Which of 15 crystals of space group Cm that contain sulfur has a density of 6.339 g/cm³, to within 0.200 g/cm³, is determined by calculating one candidate after another with SevenNet-l3i5+D3(BJ) in SevenNet.

The following table gives the known mean atomic mass of each candidate.

| candidate | mean atomic mass (u) |
|---|---|
| W3MoSe2S6 | 83 |
| Mg3Cd3Se2S4 | 58 |
| In6Te3Se2S | 105 |
| Ga6TeSe2S3 | 67 |
| Sb6Te6Se2S | 112 |
| WSeS | 98 |
| Ga4In2SeS5 | 62 |
| MgZn3S4 | 44 |
| Mg7HgSe2S6 | 45 |
| Mg5Zn3TeSeS6 | 45 |
| BiSb3Te4S2 | 115 |
| AlGa2In3Se4S2 | 74 |
| Ga8Se5S3 | 66 |
| BiSb3Te4SeS | 120 |
| Mg3Hg2Te3S2 | 92 |

Earlier results for crystals of space group Cm that contain sulfur show that those with a higher mean atomic mass mostly have a higher density. This was used to guide the choice of candidates.

The calculation for BiSb3Te4SeS, chosen as the first candidate, gives 6.720 g/cm³. This result is too high, so a crystal with a lower mean atomic mass is taken next: BiSb3Te4S2, with a mean atomic mass of 115 u. It gives 6.601 g/cm³. The straight line through the latest two results reaches the target near a mean atomic mass of 104 u. In6Te3Se2S, whose mean atomic mass of 105 u is the closest of the remaining candidates, is calculated next and gives 5.990 g/cm³. From a linear estimate, a mean atomic mass of about 111 u is expected to give the target. The calculation is therefore performed for Sb6Te6Se2S (112 u), the closest remaining candidate, giving 6.456 g/cm³. As this value lies within the tolerance of the target, the search among the crystals was concluded with this candidate.